Objective: a density of 6.829 g/cm³ ± 0.300 g/cm³ among 14 crystals of three elements. Method: SevenNet-0 in SevenNet, one candidate per run.

Candidates and their known mean atomic masses:

| candidate | mean atomic mass (u) |
|---|---|
| Sc4In2O9 (Cm) | 36.90 |
| TiPbS3 (P4mm) | 70.25 |
| Nd2ZnO4 (I4/mmm) | 59.69 |
| LuBiO3 (P3m1) | 86.39 |
| LuYO3 (I4/mcm) | 62.37 |
| YTaO4 (C2/m) | 55.64 |
| HfSn3O6 (P4/mmm) | 63.06 |
| AlHO2 (Pmn2_1) | 15.00 |
| W2MoSi6 (C2/m) | 70.24 |
| TaNbC2 (Imma) | 74.47 |
| GeSn2N4 (R3m) | 52.30 |
| GaB3P4 (P-43m) | 28.26 |
| LaCuSn (P6_3/mmc) | 107.06 |
| ScHF2 (P4/mmm) | 20.99 |

In earlier results for crystals of three elements, mean atomic masses and densities mostly moved in the same direction: a higher mean atomic mass, a higher density. This trend guides the selection here. AlHO2 is calculated first and gives 3.434 g/cm³. The value falls short of the target. Next is GeSn2N4, which has a higher mean atomic mass (52.30 u). Result: 6.886 g/cm³. That matches the target of 6.829 g/cm³, so this crystal is the one sought. The search is complete after two runs.